The aim here is to find the strain along the line at right angles to a shortest lattice vector under uniaxial stress at which the electron affinity of BiSb3Te4Se2 (single layer) reaches 4.14 eV, within 0.01 eV. This is done with calculations using HSE06 in VASP. The crystal structures used here had been relaxed beforehand with a different method, PBEsol. Only a fixed set of settings is available for the runs, namely -0.8, 0, +0.8 and +1.6 %.

Starting at +0.8 %, the calculated value is 4.25 eV.

The value is above the target. Since a single run does not show the direction, a second run at +1.6 % is needed, and it gives 4.32 eV.

A straight line through the last two runs reaches the target at about −0.46 %. The nearest setting available is −0.8 %, which gives 4.14 eV.

This meets the target of 4.14 eV within the tolerance, and the search ends.